The target is a mean nearest-neighbour distance of 2.21 Å for ZrC (rock salt), within 0.01 Å, and the variable to adjust is the share of Zr replaced by Ti. Each run was a calculation with PET-OMAD-S in UPET 0.3.1. The calculations were limited to the settings 0, 25, 50, 75 and 100 %. Any answer therefore refers to one of these values rather than to a point in between.

The search began with a run at 50 %, giving 2.24 Å. This is too high, and one run does not show which way to go, so a second run was made at 25 %. It gives 2.29 Å. A linear estimate from the last two runs puts the target at roughly 65 %, so the next run was at 75 %, the closest setting available. It gives 2.21 Å. As this falls within the tolerance, no further runs were needed.